Finding the strain along [100] under uniaxial stress that gives Ga8As5P3 (P2) the wanted volume per atom

Problem: at which strain along [100] under uniaxial stress does the volume per atom of Ga8As5P3 (P2) reach 21.469 Å³, to within 0.010 Å³? We answer this with PBEsol calculations in VASP 6.6.1. Keep in mind that calculations are available only at -2.25, -1.5, -0.75 and 0 %, so the answer has to be one of these settings.

We start at −2.25 % and obtain 21.376 Å³.

So far the result is too low. Recall that stretching a crystal usually gives it more volume. Following that, we try −0.75 % next and obtain 21.556 Å³.

A linear estimate from the last two points puts the target near −1.47 %. We take the closest setting, −1.5 %, and obtain 21.467 Å³.

This is within the tolerance, so the search stops here.